At which biaxial strain in the (111) plane does the mean nearest-neighbour distance of BP (zinc blende) reach 1.9231 Å, within 0.0030 Å? We answer this with PBEsol calculations in Quantum ESPRESSO 7.5. You can only run the calculation at the following settings: -3.6, -2.4, -1.2 and 0 %.

Starting at 0 %, we obtain 1.9563 Å.

So far the value is too high. Since stretching a crystal usually moves its atoms apart, the next run uses -1.2 %, which gives 1.9385 Å.

Fitting a straight line through the last two runs gives about -2.2 % for the target. The next run is therefore at -2.4 %, the nearest available setting, and gives 1.9212 Å.

We are within the tolerance now, so the search stops here after three runs.

Here are all of these runs together, in the order we carried them out.

| strain (%) | mean nearest-neighbour distance (Å) |
|---|---|
| 0 | 1.9563 |
| -1.2 | 1.9385 |
| -2.4 | 1.9212 |